Searching among crystals of four elements for a crystal with a chosen minimum direct gap

Among 14 crystals of four elements, one with a minimum direct gap of 1.9 eV within 0.1 eV is sought. The calculations use PBE in GPAW 26.7.0, one candidate at a time. Earlier calculations already provide formation energy for all candidates, summarised in this table.

\begin{tabular}{lr}
\hline
candidate & formation energy (eV/atom) \\
\hline
SiGe2SnO8 (P2) & -1.773 \\
Zr2SiGeO8 (Cmmm) & -2.615 \\
Sc2TaNbO8 (C2) & -3.086 \\
ZrHfPb2O6 (P4/mmm) & -2.452 \\
ZrHfSn2O8 (I-4) & -2.470 \\
Ge2Sn2Te3Se (Cm) & -0.213 \\
Ba2TaBiS6 (R-3) & -1.258 \\
HfSi2SnO8 (C2) & -2.472 \\
Mg2ZrGeO6 (R3) & -2.573 \\
Na5SrCaP3 (I-4m2) & -0.554 \\
InBiTeS2 (Imm2) & -0.242 \\
HfTi2SnO8 (Imm2) & -2.736 \\
Al2SnPbO6 (R3) & -2.023 \\
Mg2SiSnN4 (I-4) & -0.686 \\
\hline
\end{tabular}

Guiding the choice is a rule from earlier results for crystals of four elements: as formation energy rises, minimum direct gap mostly falls.

For the first candidate, Ba2TaBiS6, the minimum direct gap comes out at 1.1 eV. Since the result is too low, Al2SnPbO6 is chosen next for its lower formation energy of −2.023 eV/atom, and it gives 2.2 eV. From the last two results, a straight line points to a formation energy of about −1.814 eV/atom. Closest to that is SiGe2SnO8, with −1.773 eV/atom, which gives 1.9 eV. Here the result is within the tolerance around the target 1.9 eV, so this is the crystal sought.